This workflow looks for the biaxial strain in the (100) plane that brings the volume per atom of BaSrTi2O6 (P4/mmm) to 12.49 Å³, with a tolerance of 0.04 Å³. The calculations use PET-OMAD-S in UPET. Only the settings -1.2, 0, +1.2 and +2.4 % can be computed.

Starting at +2.4 %, the calculation returns 12.57 Å³. Because stretching a crystal usually gives it more volume, and the value so far is too high, the workflow moves to +1.2 %. This run gives 12.36 Å³. The target of 12.49 Å³ lies between the results for +1.2 % and +2.4 %, which are neighbouring settings, but neither result is within the tolerance. The closest is +2.4 %, with 12.57 Å³. A straight line between the two results reaches the target at about +1.9 %.